## Screening crystals of space group Pmm2 by longitudinal speed of sound

Goal: among 15 crystals of space group Pmm2, find one with a longitudinal speed of sound of 5.869 km/s, within 0.100 km/s. Longitudinal speed of sound is calculated one candidate at a time with PET-OMat-S in UPET. The table lists the known mean atomic mass of each candidate.

\begin{tabular}{lr}
\hline
candidate & mean atomic mass (u) \\
\hline
Hg4SeS3 & 122 \\
TaVCN & 64 \\
ZrWN2 & 76 \\
Ge7Pb & 89 \\
Ni3Cu3Sb2 & 76 \\
AlCoNiPt & 85 \\
Ni3Ag3Sn2 & 92 \\
FeCoNiCu & 59 \\
Fe2Ni2PdIr3 & 114 \\
ZrTaSiGe & 93 \\
HfTiCuAs3 & 86 \\
Co3Ni2Ru3 & 75 \\
Ta2NbVN4 & 70 \\
Nb3AlNiMo3 & 82 \\
Ga3In3As5P & 80 \\
\hline
\end{tabular}

The choice follows a trend seen before in crystals of space group Pmm2. A higher mean atomic mass there mostly means a lower longitudinal speed of sound. Ni3Ag3Sn2 is run first and gives 3.781 km/s. This lies below the target. A crystal with a lower mean atomic mass is tried next: TaVCN, at 64 u. The result is 7.269 km/s. A straight line through the last two results puts the target at a mean atomic mass of about 75 u. Closest remaining: Co3Ni2Ru3 (75 u), giving 5.906 km/s. This crystal meets the target within tolerance. The search stops here.